Among 17 crystals that contain aluminium, one with a shear modulus of 68.0 GPa, within 4.0 GPa, is to be found. Candidates are calculated one at a time with MACE-MPA-0 in MACE 0.3.16.

Values of volume per atom from earlier calculations are given for each candidate in the table below.

```
candidate,structure,volume per atom (Å³)
Al3Cu4AgPt2,Cm,15.1
Al3Ga2As3P2,Cm,22.3
Al2NiCu,Heusler,12.5
Nb3Al5,Pmmm,16.4
Al3BSb2As2,Amm2,23.5
Li3Al2GaO6,P31m,10.6
Lu5YAl2N2,I4/mmm,20.3
Sc2AlGaN4,P4/mmm,10.5
TiTaAl4,Amm2,15.8
AlGa4InAs6,P3m1,24.6
GaAl3As4,P-43m,23.5
Y2Sc2AlInN6,P2/m,12.4
Sc5Al2N7,R-3m,10.6
Al2CoNi,P3m1,12.9
ScHf4AlN2,P-6m2,16.5
TaAlW4Mo2,P4/mmm,16.0
AlPtIrAs,Pmn2_1,16.0
```

Previous results for crystals that contain aluminium indicate that a larger volume per atom mostly comes with a lower shear modulus. Candidates were chosen with this in mind. Y2Sc2AlInN6 is calculated first. Its shear modulus comes out as 108.0 GPa. The result is too high, so a crystal with a larger volume per atom is taken next: Nb3Al5, with 16.4 Å³. It gives 68.6 GPa. The crystal sought has been found.